Question: at which strain along [1-100] under uniaxial stress does the volume per atom of Si5Ge2SnC4 (P3m1) reach 15.18 Å³, within 0.02 Å³? I answer it with GFN1-xTB calculations in tblite 0.8.0. I can only run the calculations at -2.4, -1.2, 0, +1.2 and +2.4 %.

Starting point: 0 %, giving 14.99 Å³. The last result is too low, and stretching a crystal usually gives it more volume. I therefore chose +2.4 % as the next setting. Result: 15.19 Å³. Close enough to 15.18 Å³. I stop the search after two runs. From interpolation between the runs, 15.18 Å³ itself would fall at about +2.28 %.